Among 11 crystals of three elements, which one has a minimum direct gap equal to 4.3 eV, to within 0.1 eV? We answer this by calculating the minimum direct gap of candidates in turn, using LDA in Quantum ESPRESSO.

The table below gives the mean nearest-neighbour distance of each candidate, taken from earlier calculations.

| candidate | structure | mean nearest-neighbour distance (Å) |
|---|---|---|
| ZrHfO4 | Cmmm | 2.058 |
| ZrSO | P2_13 | 2.228 |
| SiSe2O6 | P2_1/c | 1.726 |
| ZrHfO4 | Pc | 2.052 |
| NaBeP | P6_3/mmc | 2.393 |
| AlPSe4 | I-4 | 2.248 |
| Zn2CdS3 | P3m1 | 2.321 |
| CuSbCl4 | P2/m | 2.458 |
| Al2SbAs | R3m | 2.496 |
| NaAg3S2 | Fd-3m | 2.492 |
| Ga5InN6 | P-3m1 | 2.116 |

Earlier results for crystals of three elements show that those with a larger mean nearest-neighbour distance mostly have a smaller minimum direct gap. We use this to guide the choice.

1. For the first candidate, AlPSe4, we obtain a minimum direct gap of 1.5 eV.
2. That is too low, so we turn to a crystal with a smaller mean nearest-neighbour distance: SiSe2O6, whose mean nearest-neighbour distance is 1.726 Å. It gives 4.3 eV.

This is the crystal that meets the target of 4.3 eV, and we stop after two runs.